Biaxial strain in the (100) plane and the volume per atom of Al4Ni3Pt (P4/mmm)

At which biaxial strain in the (100) plane does the volume per atom of Al4Ni3Pt (P4/mmm) come to 12.69 Å³, within 0.01 Å³? I used PET-OMat-S calculations in UPET 0.3.1 to find out. Only the settings -1, 0, +1 and +2 % are open to calculation here.

I started at 0 %, which gives 12.74 Å³. The current value is too high. From physics, stretching a crystal usually gives it more volume. The next setting is therefore −1 %, and there the value is 12.69 Å³. That result lies close enough to the target of 12.69 Å³, and the search stops after two runs.